Task: find the biaxial strain in the (0001) plane at which the density of AlGa5N6 (P31m) reaches 5.66 g/cm³, within 0.02 g/cm³. Calculations with PBEsol in VASP. Runs are available only at 0, +1.5, +3 and +4.5 %.

Run 1, at +3 %: 5.43 g/cm³. Value so far is too low. Since stretching a crystal usually lowers its density, the next setting is 0 %, which gives 5.67 g/cm³. This is within the tolerance around the target of 5.66 g/cm³, so the search ends here after two runs. By interpolation, 5.66 g/cm³ falls at roughly +0.12 %.